Finding the strain along [11-20] under uniaxial stress that gives BiSbTe3 (R3m) the wanted density

At which strain along [11-20] under uniaxial stress does the density of BiSbTe3 (R3m) come to 7.367 g/cm³, within 0.006 g/cm³? We answer this with calculations using PBE+D3(BJ) in VASP 6.6.1. Calculations were possible only at -4.5, -3, -1.5 and 0 %.

Starting with 0 %, we get 7.285 g/cm³. The value so far is too low. Since stretching a crystal usually lowers its density, the next setting should lie on the side that corrects this, so we try -3 %, which gives 7.365 g/cm³. With this result inside the tolerance, we can stop the search.